### The thickness of a film with (110) faces that brings AlAs (zinc blende) to the wanted mean nearest-neighbour distance

You want to know what thickness of a film with (110) faces brings the mean nearest-neighbour distance of AlAs (zinc blende) to 2.432 Å, give or take 0.003 Å. I find out with r2SCAN in GPAW. Keep in mind that the setup allows 4, 8, 12.1 and 16.1 Å and nothing else.

The first result, at 16.1 Å, is 2.444 Å.

The first run was made at an extreme of the available settings, and the value obtained was too high. Only the settings on one side therefore remain, and 12.1 Å is taken next. It gives 2.439 Å.

The step helps but falls short, so 4 Å is next. It gives 2.385 Å.

The target sits between what 4 Å and 12.1 Å give. I run 8 Å, between them, which gives 2.432 Å.

That result is close enough to 2.432 Å, and the search ends after four runs.

You can find every run from above in this table, kept in the order in which I made them.

| thickness (Å) | mean nearest-neighbour distance (Å) |
|---|---|
| 16.1 | 2.444 |
| 12.1 | 2.439 |
| 4 | 2.385 |
| 8 | 2.432 |